**Search over thickness of a film with (100) faces for a target surface energy in VRuN (I-4m2)**

At which thickness of a film with (100) faces does the surface energy of VRuN (I-4m2) come to 1.412 J/m², within 0.002 J/m²? We answer this with calculations using PBE in CP2K. Runs are possible only at 4, 6.1, 8.1 and 10.1 Å, and the search therefore stays within this set.

At 6.1 Å, the first calculation yields 1.544 J/m². This is too high, and one run does not show which way to go, so we make a second run at 10.1 Å. It gives 1.413 J/m². With this result inside the tolerance around the target of 1.412 J/m², the search concludes after two runs.